Screening crystals that contain hydrogen by mean nearest-neighbour distance

Here we search among 8 crystals that contain hydrogen for one with a mean nearest-neighbour distance of 1.9618 Å, within 0.0200 Å. Each candidate is calculated in turn with PW91 in VASP.

The table below lists the known mean atomic mass of each candidate.

| candidate | mean atomic mass (u) |
|---|---|
| Ca2OsH6 (Fm-3m) | 30.7 |
| Mg2AsH (P4/mmm) | 31.1 |
| LiTaNbHO6 (R3) | 37.8 |
| Cd2AsH (P4/mmm) | 75.2 |
| SrCaOsH6 (F-43m) | 36.0 |
| MgH2 (rutile) | 8.8 |
| YHSe (P-6m2) | 56.3 |
| Sr2OsH6 (Fm-3m) | 41.3 |

To choose the next candidate, we rely on a trend seen in earlier results for crystals that contain hydrogen: a higher mean atomic mass mostly comes with a larger mean nearest-neighbour distance.

Starting with Cd2AsH, we get 2.4048 Å. Too high, so we move to a lower mean atomic mass and try Sr2OsH6 (41.3 u). Its result is 1.9542 Å. Its value matches the target of 1.9618 Å within the tolerance, so this is the crystal the search was meant to find.